### Searching films with (11-20) faces for a wanted electron affinity

Which of 13 films with (11-20) faces has an electron affinity of 1.248 eV, within 0.100 eV? We calculate the electron affinity with r2SCAN in the unnamed code, one candidate at a time.

From earlier calculations, each candidate has a known band gap. The table collects them.

\begin{tabular}{lrrr}
\hline
candidate & crystal structure & film & band gap (eV) \\
\hline
GeSn4Te4Se(11-20) & R3m & 6.5 Å & 0.66 \\
NaCrS2(11-20) & R-3m & 8.8 Å & 0.49 \\
Sc3AlN4(11-20) & R-3m & 4.6 Å & 0.29 \\
Hf2CN4(11-20) & P-3m1 & 3.5 Å & 1.91 \\
Sr4Ca6S5F10(11-20) & – & 10 Å, Sr at the surface & 3.22 \\
CaCu2S2(11-20) & P-3m1 & 7.7 Å & 1.57 \\
CuInS2(11-20) & P6\_3/mmc & 9.8 Å & 1.32 \\
MgBe2As2(11-20) & P-3m1 & 3.8 Å & 2.24 \\
ZnCdSeS(11-20) & R3m & 10.0 Å & 1.98 \\
LaYO3(11-20) & P-3m1 & 3.8 Å & 3.23 \\
ScTlS2(11-20) & P6\_3/mmc & 5.6 Å & 1.61 \\
Be3CdSeS3(11-20) & R3m & 3.6 Å & 3.64 \\
Cd3SeS2(11-20) & P-3m1 & 7.7 Å & 0.61 \\
\hline
\end{tabular}

Earlier results for films with (11-20) faces link the two properties the opposite way: a larger band gap mostly comes with a smaller electron affinity. This holds for films with (11-20) faces, and we use it to guide the choice.

First up is NaCrS2(11-20), with an electron affinity of 4.050 eV. The result is too high. We move to a larger band gap and take LaYO3(11-20) (3.23 eV). It gives 1.226 eV. This is the crystal we were looking for.